At what biaxial strain in its plane does the film height of GeP (single layer) come to 4.941 Å, within 0.004 Å? This is answered by calculations with PBEsol, carried out in GPAW. Within this data set, results can only be looked up at -1, -0.5, 0, +0.5 and +1 %.

Starting at -0.5 %, the calculation gives 4.980 Å. Too high so far. A second point is needed to find the direction, and the run at 0 % gives 4.959 Å. Drawing a straight line through the last two results puts the target near +0.43 %. The closest setting that can be used is +0.5 %, and it gives 4.939 Å. This meets the target of 4.941 Å within the tolerance. The search took three runs in total.